For Ti (hcp), the strain along [11-20] under uniaxial stress is varied until the volume per atom reaches 16.632 Å³ within 0.007 Å³. Each run is an AM05 calculation in VASP. No values are stored for settings other than -1, -0.5, 0, +0.5 and +1 %.

First, at 0 %: 16.666 Å³. So far the result is too high, and stretching a crystal usually gives it more volume. This points to -1 % as the next setting. It gives 16.599 Å³. By a linear estimate from the last two runs, the target lies at about -0.51 %. Running at -0.5 %, the nearest available setting, gives 16.632 Å³. That result is close enough to 16.632 Å³, and the search stops after three runs.